Finding the strain along [001] under uniaxial stress that gives Fe15Co (Pm-3m) a chosen volume per atom

We look for the strain along [001] under uniaxial stress that brings the volume per atom of Fe15Co (Pm-3m) to 10.98 Å³, allowing a tolerance of 0.01 Å³. The calculations use PBEsol in Quantum ESPRESSO. Since calculations could be done at -1, 0, +1 and +2 % only, the question must be answered among these values.

Starting at 0 %, we find 10.94 Å³. At present the result is too low. We know that stretching a crystal usually gives it more volume, and this points towards +1 %. That setting gives 10.98 Å³. This lies within the tolerance, so 10.98 Å³ counts as reached after two runs in total.